Goal: the pressure at which the volume per atom of NiSnPF (P4/mmm) reaches 17.34 Å³, within 0.10 Å³. Calculations use PBE in VASP. The choice is limited to 0, 4, 8 and 12 GPa. Runs at other settings are not possible.

The first run is at 4 GPa. It gives 16.37 Å³. The value so far is too low. It is known that pressure lowers the volume per atom. So the next setting is 0 GPa. It gives 17.38 Å³. 0 GPa gives 17.38 Å³, which meets the target. Two runs were needed. Interpolation between the runs puts exactly 17.34 Å³ at about 0.16 GPa.